Here I look among 9 crystals of two elements for one with a band gap of 4.0 eV within 0.2 eV, calculating each candidate in turn with PBE0 in VASP 6.6.1. I did not relax the structures again, as this had been done beforehand with PBEsol. For every candidate the mean atomic mass is known beforehand:

\begin{tabular}{lr}
\hline
candidate & mean atomic mass (u) \\
\hline
Si5Ge3 (Cm) & 45 \\
Al2O3 (R-3c) & 20 \\
ZrO2 (P4\_2/nmc) & 41 \\
SiO2 (P3\_121) & 20 \\
FeS2 (Pnnm) & 40 \\
GeO2 (P3\_121) & 35 \\
GeO2 (P4\_12\_12) & 35 \\
SnO2 (P3\_121) & 50 \\
Zr3N4 (I-43d) & 47 \\
\hline
\end{tabular}

Among crystals of two elements, a higher mean atomic mass has mostly gone with a smaller band gap in earlier results, and this guides my choice. The first candidate is Al2O3. Its band gap is 8.7 eV. The value is too high, so the next candidate is ZrO2, with a higher mean atomic mass of 41 u. It yields 6.5 eV. Too high. I move to a higher mean atomic mass and choose SnO2 (50 u), which gives 4.1 eV. This crystal is the answer, and I need no further candidates.